We look for a crystal with a minimum direct gap of 6.39 eV, give or take 0.20 eV, among 12 crystals of two elements. The minimum direct gap is computed for one candidate after another, with WC in GPAW 26.7.0. The geometries come from an earlier relaxation with r2SCAN.

For every candidate, the mean atomic mass is known in advance. Here they are:

| candidate | structure | mean atomic mass (u) |
|---|---|---|
| CdS | P6_3mc | 72 |
| PbSe | rock salt | 143 |
| V2O5 | Pmmn | 26 |
| Si5Ge | I-4m2 | 36 |
| GaAs | zinc blende | 72 |
| SrF2 | fluorite | 42 |
| GeO2 | P3_221 | 35 |
| SiO2 | P3_221 | 20 |
| ZnS | zinc blende | 49 |
| SiGe | Ama2 | 50 |
| Cs2Se | Fdd2 | 115 |
| Ta2O5 | Pmmn | 63 |

Among crystals of two elements, a higher mean atomic mass has mostly gone with a smaller minimum direct gap in earlier results. We use that to guide the choice. To start, we calculate GaAs and get 0.42 eV. That is too low, so a crystal with a lower mean atomic mass is next: SiO2, whose mean atomic mass is 20 u. It gives 6.30 eV. With that, the crystal we were after is found, after two runs.